# Choosing from films that contain calcium by density of states near the Fermi level

Among 11 films that contain calcium, the aim is one with a density of states near the Fermi level of 0.366 states/eV per atom, within 0.020 states/eV per atom. Candidates are calculated one after another with PBEsol in Quantum ESPRESSO 7.5.

The mean nearest-neighbour distance for each candidate, from earlier calculations:

```
candidate,crystal structure,film,mean nearest-neighbour distance (Å)
CaMnSn(100),P4/nmm,11.1 Å,2.809
CaCoAgAs2(100),I-4m2,6.2 Å,2.491
CaCo2As2(101),–,"11 Å, As at the surface",2.384
CaGeBP(100),–,"8 Å, Ge at the surface",2.186
Sr4Ca6N5(11-20),–,"9 Å, Sr at the surface",2.306
CaHg(110),CsCl type,13.1 Å,3.178
Ba2Ca3(110),–,"10 Å, Ba at the surface",3.798
Ca3Y2Si5(100),–,"11 Å, Y at the surface",2.711
BaCaSi2(001),–,"8 Å, Ba at the surface",2.728
CaSi2(11-20),CdI2 type,3.9 Å,2.582
CaAl2Si2(11-20),P-3m1,6.2 Å,2.574
```

Among films that contain calcium, a larger mean nearest-neighbour distance has mostly gone with a higher density of states near the Fermi level in earlier results. That guided the choice here.

The search begins with CaGeBP(100), whose density of states near the Fermi level is 0.271 states/eV per atom.

The value is too low, so a larger mean nearest-neighbour distance is needed. Sr4Ca6N5(11-20), at 2.306 Å, gives 0.378 states/eV per atom.

This is the crystal in question. The search is finished after two runs.